This exercise looks for a minimum direct gap of 0.713 eV, within 0.030 eV, among 12 crystals that contain selenium. Candidates are run one after the other with PBE in GPAW. All structures had been relaxed beforehand with PBEsol. Below, the candidates are listed with their known mean atomic mass.

```
candidate,structure,mean atomic mass (u)
Bi3Se4Br,C2/m,128
Ge3SnTe2Se2,Cm,94
ZnBe2Cd3Se6,P1,75
BaTeSe,Cc,115
Cd3SnTeSe3,P3m1,103
Cs2Se3,Cmc2_1,101
SiSe2,C2,62
MgCd2SeS2,P3m1,65
In2CdSe4,I-42m,94
YAlSe3,R32,71
Sb3Se4Br,C2/m,95
Zn4Te3Se,P3m1,90
```

Earlier results for crystals that contain selenium suggest a rule. Those with a higher mean atomic mass mostly show a smaller minimum direct gap, and this steers the choice.

The search begins with SiSe2, which gives 1.617 eV. We need a lower value and therefore a higher mean atomic mass. The next candidate, BaTeSe (115 u), yields 0.524 eV. Drawing a straight line through the last two results gives a mean atomic mass of about 106 u for the target. Next, then, is Cd3SnTeSe3 (103 u), with 0.712 eV. The search ends with this crystal, which meets the target after three runs.